The aim here is to find the biaxial strain in the (100) plane at which the band gap of WSnO4 (Pnna) reaches 0.93 eV, within 0.01 eV. Calculations with PBEsol in Quantum ESPRESSO 7.5 provide the answer. Runs are available at -1, 0, +1 and +2 % and at no other settings.

The first run, at 0 %, gives 0.89 eV.
The result lies below the target. To find out which way to go, a second run is made at -1 %, and it gives 0.84 eV.
A linear estimate from the last two runs points to roughly +0.8 %, so the next run uses the nearest available setting, +1 %, and yields 0.93 eV.
The result of 0.93 eV at +1 % lies within the tolerance, so the search stops here.